### The strain along [11-20] under uniaxial stress that gives AlAgS2 (P3m1) a chosen volume per atom

Here, HSE06 calculations in VASP locate the strain along [11-20] under uniaxial stress that gives AlAgS2 (P3m1) a volume per atom of 18.259 Å³ to within 0.009 Å³. Only the settings -1, -0.5, 0, +0.5 and +1 % are available for this search.

Starting at 0 %, the calculation gives 18.354 Å³.

The value so far is too high. Since stretching a crystal usually gives it more volume, the search moves to −1 %, which gives 18.264 Å³. The run at −1 % meets the target of 18.259 Å³ with 18.264 Å³, after two runs in all.